### Search over share of As replaced by N for a chosen lattice parameter a of BAs (wurtzite)

Goal: a lattice parameter a of 2.935 Å for BAs (wurtzite), within 0.040 Å, by adjusting the share of As replaced by N. All runs use PBEsol in the unnamed code. Only the following settings can be used for a run: 0, 33.3, 50, 83.3 and 100 %.

My first run is at 100 % and gives 2.541 Å.

Run one was made at the extreme setting and fell short of the target. With the remaining settings all on one side, 50 % came next. Its result was 2.960 Å.

With that, the target is met and no further runs are needed.

If I interpolate between the runs, exactly 2.935 Å corresponds to roughly 53.0 %.